**Finding a target band gap for GaAs (zinc blende) by varying the biaxial strain in the plane normal to [111]**

Using PBEsol in the unnamed code, we calculate the band gap of GaAs (zinc blende) at several settings of the biaxial strain in the plane normal to [111], looking for the one that gives 0.50 eV within 0.01 eV. Runs are available at -2.5, -2.08, -1.25, -0.83, -0.42, 0, +1.25, +1.67 and +2.08 % and at no other settings.

To begin, we try 0 %. The result is 0.42 eV. That is too low. With one run we cannot yet tell which way to go, so we try +1.25 % next and get 0.21 eV. From a linear estimate through the last two runs we get about -0.48 %, so we run at the nearest available setting, -0.42 %. It gives 0.45 eV.

The straight line through our last two points crosses the target near -0.77 %. Running at -0.83 %, the closest setting, gives 0.48 eV. Drawing a straight line through the last two results, we expect the target near -1.10 %. We run at -1.25 %, the closest setting we can use, and get 0.50 eV. This is within the tolerance of the target, so the search ends here after five runs.

For reference, here are all the runs from this section, in the order they were carried out.

```
strain (%),band gap (eV)
0,0.42
1.25,0.21
-0.42,0.45
-0.83,0.48
-1.25,0.50
```